Calculations with LAK in VASP 6.6.1 determine at which strain along [110] under uniaxial stress the band gap of ScInN2 (P4/mmm) comes to 1.268 eV within 0.004 eV. The available settings are limited to -1, -0.5, 0, +0.5 and +1 %.

At 0 %, the first calculation yields 1.244 eV. The result lies below the target, so we probe +0.5 % to see which way the value moves. This run gives 1.226 eV. From a straight line through the two most recent runs, the target lies at roughly -0.67 %. At -0.5 %, the closest available setting, we find 1.257 eV. A linear estimate from the last two runs places the target near -0.85 %. We run the closest available setting, -1 %, and obtain 1.270 eV. This lies within the tolerance of the target, and the search ends here.

The following table collects every run from this section, in the order of execution.

```
strain (%),band gap (eV)
0,1.244
0.5,1.226
-0.5,1.257
-1,1.270
```